Selecting from crystals that contain sulfur on the basis of minimum direct gap

The aim is to identify, from 13 crystals that contain sulfur, a crystal whose minimum direct gap equals 2.06 eV with a tolerance of 0.09 eV. Candidates are calculated one after another with PBE0@PBE in GPAW. All structures had been optimised with PBEsol before the present calculations.

Known values of the mean atomic mass for all candidates are summarised as follows.

```
candidate        mean atomic mass (u)
LiAg3S2 (Ibam)                     66
BPS4 (I-4)                         28
ZrHfS4 (P-4m2)                     66
ZrHfSO3 (Pmm2)                     58
CdSO4 (Pmn2_1)                     35
CdHg2S3 (C2)                      102
InS (Pnnm)                         73
Mg2SeS (R3m)                       40
Pb4TeS3 (Cm)                      132
ZnHgPbS3 (P3m1)                    95
MgCdS2 (P-4m2)                     50
KLiZnS2 (I-4m2)                    35
Zn3Cd3SeS5 (Cm)                    64
```

In the case of crystals that contain sulfur, earlier work shows that a higher mean atomic mass is largely associated with a smaller minimum direct gap, and the search is steered accordingly.

Mg2SeS is calculated first and gives 4.37 eV.

Since the result lies above the target, the next candidate should have a higher mean atomic mass. The choice is CdHg2S3 (102 u), giving 2.80 eV.

From a linear estimate through the last two points, the target should lie at a mean atomic mass of approximately 131 u. We therefore calculate Pb4TeS3 (132 u), the nearest remaining candidate, obtaining 2.07 eV.

This crystal therefore meets the criterion of 2.06 eV, and the search concludes after three runs.